The task is to find, among 12 crystals that contain lanthanum, one whose formation energy is -3.32 eV/atom to within 0.10 eV/atom. Each candidate is calculated in turn with PBEsol in the unnamed code. The mean atomic mass is already known for every candidate, as listed below.

| candidate | structure | mean atomic mass (u) |
|---|---|---|
| LaSb | rock salt | 130.3 |
| CaLa3As3S | P-6m2 | 89.2 |
| LaYAl2O6 | I-42m | 37.8 |
| LaYO3 | P-6m2 | 55.2 |
| LaNi2Ge2 | I4/mmm | 80.3 |
| LaPtSb | P-6m2 | 151.9 |
| La2HSe2F | P-6m2 | 76.0 |
| La2MnZnO6 | R-3 | 49.4 |
| NaLaTi2O6 | P4/mmm | 35.4 |
| LaS2 | P4/nmm | 67.7 |
| LaNiPO | P4/nmm | 61.1 |
| La3Sc | Imm2 | 115.4 |

Earlier calculations on crystals that contain lanthanum show that the formation energy mostly increases with the mean atomic mass. This rule, which we apply only to crystals that contain lanthanum, guides the choice.

For the first candidate, La2HSe2F, we obtain a formation energy of -2.29 eV/atom.

We are above the target, so we move to LaYAl2O6, with a lower mean atomic mass of 37.8 u. Its result is -3.38 eV/atom.

We have found the crystal we were looking for, which ends the search.